Problem: determine the biaxial strain in the (001) plane that gives KY2CuS4 (Cmcm) a mean nearest-neighbour distance of 2.5572 Å ± 0.0007 Å. Method: PBEsol, as run in the unnamed code. Only the settings -1, -0.5, 0, +0.5 and +1 % can be computed.

The first run, at −1 %, gives 2.5453 Å.

The current value is too low, and stretching a crystal usually moves its atoms apart. Accordingly, −0.5 % is chosen next. It gives 2.5489 Å.

A straight line through the last two runs reaches the target at about +0.65 %. The nearest available setting is +0.5 %, which gives 2.5558 Å.

Continuing in the same direction, the next run is at +1 %, giving 2.5593 Å.

The target of 2.5572 Å falls between the results of two adjacent settings, +0.5 % and +1 %. Both miss the tolerance. The nearer result belongs to +0.5 % and is 2.5558 Å. On a straight line between the two results, the target is reached at about +0.70 %.